Runs with PET-OMat-S in UPET are used to locate the share of Ni replaced by Pd at which the lattice parameter a of FeNi3 (Cu3Au type) equals 3.71 Å, within 0.05 Å. Runs can be set up at 0, 16.7, 83.3 and 100 %. Intermediate settings are not possible.

Run 1, at 0 %, gives 3.53 Å.

The starting setting was the end of the available range, and its value was too low. The search can move in one direction only. Next: 83.3 %, giving 3.84 Å.

A linear estimate gives about 48 %. Run at 16.7 %, nearest possible: 3.60 Å.

16.7 % and 83.3 % are adjacent settings. The target 3.71 Å lies between their results, but neither is within tolerance. Closest: 16.7 %, with 3.60 Å. Linear interpolation between the two reaches the target at about 47 %.